# Static permittivity as a selection criterion for crystals that contain nitrogen

The 9 crystals that contain nitrogen considered here are calculated one at a time with r2SCAN in the unnamed code, until one gives a static permittivity of 7.91 within 1.00. The following table gives, for each candidate, the band gap as found in earlier calculations.

```
candidate  structure  band gap (eV)
YSc2GaN4         R3m            0.9
Al3BN4        Cmc2_1            4.4
GaAl3N4           Pm            4.1
SiGe4SnN8         Pm            2.4
AlInBN3         P3m1            1.4
ScAlGa2N4      P-42m            3.0
SiC3N4            Pm            1.8
AlGaBN3         P3m1            3.4
Sc2GaN3        P-3m1            1.2
```

Among crystals that contain nitrogen, a larger band gap has mostly gone with a lower static permittivity in earlier results, and the choice is guided by this.

Starting with SiGe4SnN8, one obtains 10.42. The value lies above the target, so ScAlGa2N4, whose band gap of 3.0 eV is larger, is calculated next, giving 10.37. The result exceeds the target. The next candidate is therefore AlGaBN3, whose band gap is larger at 3.4 eV, and it yields 11.57. Against expectation, the result for AlGaBN3 is further off, and the band gap alone cannot be relied upon. With the result above the target, GaAl3N4 follows, having a band gap of 4.1 eV, which is larger. Its result is 8.55. As the value meets the target of 7.91 within the tolerance, the search ends with this crystal.